Our target is a lattice parameter c of 25.44 Å for SiSnPbC (P3m1), within 0.05 Å. We vary the pressure and calculate each setting with rev-vdW-DF2 in VASP 6.6.1. At present the workflow accepts just the settings 0, 2, 4 and 8 GPa.

At 0 GPa, the first calculation yields 26.06 Å. The last run leaves the value too high. It is known that pressure usually shortens the lattice parameters. Accordingly, the next run takes 2 GPa, giving 25.74 Å. By a linear estimate, the target lies at about 3.9 GPa. The run at 4 GPa, the nearest available setting, gives 25.47 Å. The value is close enough to 25.44 Å, so no further runs follow.

The following table collects every run from the steps above in the order we carried them out.

<table>
<tr><th>pressure (GPa)</th><th>c (Å)</th></tr>
<tr><td>0</td><td>26.06</td></tr>
<tr><td>2</td><td>25.74</td></tr>
<tr><td>4</td><td>25.47</td></tr>
</table>